This search examines 13 crystals that contain titanium for a formation energy of -0.4512 eV/atom, with a tolerance of 0.1000 eV/atom. Each candidate is calculated individually with PBEsol, using GPAW 26.7.0.

Values of the mean nearest-neighbour distance from earlier calculations are listed below for all candidates.

| candidate | structure | mean nearest-neighbour distance (Å) |
|---|---|---|
| Ti2NbVSi8 | C222 | 2.5043 |
| Ti2Nb3Si3 | P6_3/mcm | 2.5842 |
| Ti2FeSe2S2 | C2/m | 2.3503 |
| TiAlCoCu | Pmm2 | 2.4080 |
| Ti2W | Cmmm | 2.7090 |
| Ti2TaWSi4 | Pmm2 | 2.6109 |
| TiWO5 | Pm | 1.8744 |
| TiTa2C3 | P-3m1 | 2.1943 |
| TiPdSi2 | Pmmm | 2.6230 |
| Ba4ZrTi2SnO12 | Pmm2 | 2.1248 |
| CdTiO3 | Pnma | 2.0196 |
| Ti2SiGe | P-6m2 | 2.5672 |
| Ba2SrCaTi4O12 | I4/mmm | 2.1112 |

Earlier results for crystals that contain titanium show that those with a larger mean nearest-neighbour distance mostly have a higher formation energy. This guides the choice of candidates.

1. For Ti2NbVSi8, the first candidate, the formation energy comes out as -0.6338 eV/atom.
2. This is too low, so a crystal with a larger mean nearest-neighbour distance is taken next. The choice is Ti2SiGe, with a mean nearest-neighbour distance of 2.5672 Å, and it gives -0.4368 eV/atom.

This result matches the target within the tolerance, so the crystal is the one being looked for. The search required two runs.